**Lattice parameter a of SiGeN2O (Cc) as a function of pressure**

The target is a lattice parameter a of 9.1512 Å for SiGeN2O (Cc), within 0.0100 Å. The setting to vary is the pressure. Each run uses PET-OMat-S in UPET 0.3.1. The choice of setting is limited to 0, 2, 4 and 6 GPa.

The first run is at 0 GPa. It gives 9.2095 Å. The value so far is too high. We know that pressure usually shortens the lattice parameters. So the next setting is 4 GPa. It gives 9.0793 Å. A straight line through the last two runs reaches the target at about 1.8 GPa. The nearest available setting is 2 GPa. It gives 9.1496 Å. The result is close enough to 9.1512 Å. The search ends after three runs.